## Locating the biaxial strain in the (0001) plane at which MgZnO2 (P3m1) reaches a target density

For MgZnO2 (P3m1), we vary the biaxial strain in the (0001) plane until the density matches 4.212 g/cm³ within 0.010 g/cm³. All runs use PBE in SIESTA. The available settings are limited to -4.5, -3, -1.5 and 0 %.

A first run at 0 % gives a value of 4.094 g/cm³.

So far the result is too low. From physics, stretching a crystal usually lowers its density. This points to -1.5 %, and the run gives 4.147 g/cm³.

From a straight line through the two most recent runs, the target lies at roughly -3.3 %. At -3 %, the closest available setting, we find 4.211 g/cm³.

This satisfies the tolerance, and the search concludes.